Searching crystals of space group P-4m2 that contain phosphorus for a wanted volume per atom

Goal: among 9 crystals of space group P-4m2 that contain phosphorus, one with a volume per atom of 12.9 Å³, within 0.3 Å³. I run optB88-vdW in CP2K 2026.2 on the candidates one after the other.

Candidates with their mean atomic mass, known in advance:

| candidate | mean atomic mass (u) |
|---|---|
| AlInP2 | 50.9 |
| ZnSnP2 | 61.5 |
| In2AsP | 83.9 |
| GaAlP2 | 39.7 |
| GaBP2 | 35.6 |
| AlBP2 | 24.9 |
| Li2Zn2AsP | 41.8 |
| B2AsP | 31.9 |
| Ga2PN | 46.1 |

From what I have seen before for crystals of space group P-4m2 that contain phosphorus, the mean atomic mass and the volume per atom tend to rise together. I pick candidates on that basis.

1. First run: In2AsP, with a volume per atom of 28.3 Å³.
2. That is too high, so next is a crystal with a lower mean atomic mass: B2AsP, at 31.9 u. It gives 12.8 Å³.

That matches 12.9 Å³ within tolerance, so I have my crystal.